## Search among crystals of space group P1 for a target formation energy

The search covers 11 crystals of space group P1. Formation energy is calculated successively with PBEsol in VASP until a value within 0.08 eV/atom of -1.89 eV/atom is found.

Known values of mean atomic mass for all candidates:

| candidate | mean atomic mass (u) |
|---|---|
| Nb4AsP3O16 | 33.14 |
| Si3GeP4SeO | 37.58 |
| Zn2Ag4Si2S5O3 | 51.67 |
| Si3Ge2SnPb2C4 | 67.56 |
| Al3Ga2InAs6 | 65.40 |
| Al10Sb5As4P | 60.46 |
| Ta4Nb2CN2 | 105.52 |
| TiSiSnO6 | 32.30 |
| Li3Mg2AgC4O12 | 18.97 |
| Pd3Pt5Se8 | 120.40 |
| Mg2InCuSe4 | 67.86 |

The choice of the next candidate follows a trend seen in earlier results for crystals of space group P1: a higher mean atomic mass mostly comes with a higher formation energy.

1. The search starts with Zn2Ag4Si2S5O3, which gives -0.86 eV/atom.
2. Too high. Next candidate with a lower mean atomic mass: Li3Mg2AgC4O12 (18.97 u), result -1.85 eV/atom.

This is the crystal being searched for, and the search ends.